Determination of the biaxial strain in the (010) plane yielding a specified strain normal to the plane for KInP2S7 (C2)

A strain normal to the plane of 2.50 %, within 0.20 %, was sought for KInP2S7 (C2) by varying the biaxial strain in the (010) plane. All runs were performed with MACE-MPA-0 in MACE. The settings available for the runs are limited to -3, -1.5, +1.5 and +3 %.

The search was begun at +1.5 %, where -1.02 % was obtained.

Because a crystal that is stretched in a plane usually gets thinner across it, a value that is too low indicates on which side the next setting should lie. Accordingly, -3 % was tried, with a result of 2.46 %.

As this falls within the tolerance, no further settings were examined.